We look for a crystal with a longitudinal speed of sound of 2.11 km/s, allowing 0.05 km/s, among 9 crystals that contain caesium. One candidate at a time is calculated with PBE in GPAW.

Before the search begins, the mean atomic mass is already available for every candidate, as shown below.

```
candidate,mean atomic mass (u)
CsRb3H2Br2 (I4/mmm),68.9
Cs2Rb2Se3S3 (Cm),77.0
Cs3IBr2 (P-6m2),114.2
Cs2AlAgBr6 (Fm-3m),88.0
CsRbSn2Br6 (P4/mmm),93.5
CsK3Cl4 (Pm-3m),49.0
CsPbCl3 (cubic perovskite),89.3
CsI (CsCl type),129.9
Cs2RbGaF6 (Fm-3m),53.5
```

For crystals that contain caesium, previous results suggest a simple guide: where the mean atomic mass is higher, the longitudinal speed of sound is mostly lower. The candidates are picked with this in mind.

The first calculation, for CsRbSn2Br6, gives a longitudinal speed of sound of 2.82 km/s. The value is too high. A higher mean atomic mass should help, so CsI (129.9 u) is next. Its result is 2.01 km/s. The result falls short, and the next choice is Cs3IBr2, whose mean atomic mass of 114.2 u is lower. It yields 2.05 km/s. No crystal was found. Taken together, the computed values and the search rule indicate that the wanted mean atomic mass lies between 93.5 u and 114.2 u. None of the candidates not yet computed falls there. Of the crystals computed, Cs3IBr2 came closest, with 2.05 km/s.